To find where the volume per atom of In2SbAs (R3m) comes to 32.067 Å³, within 0.100 Å³, we vary the biaxial strain in the (0001) plane and calculate each setting with PET-OMat-S in UPET 0.3.1. We can compute the crystal only at -2.4, -1.2, 0, +1.2 and +2.4 %.

The first run, at 0 %, gives 33.081 Å³.

The value so far is too high. Since stretching a crystal usually gives it more volume, the next run moves to −1.2 %, which gives 32.550 Å³.

A linear estimate places the target around −2.3 %. We take the nearest setting, −2.4 %, and obtain 32.003 Å³.

The value falls inside the tolerance around the target, which ends the search after three runs.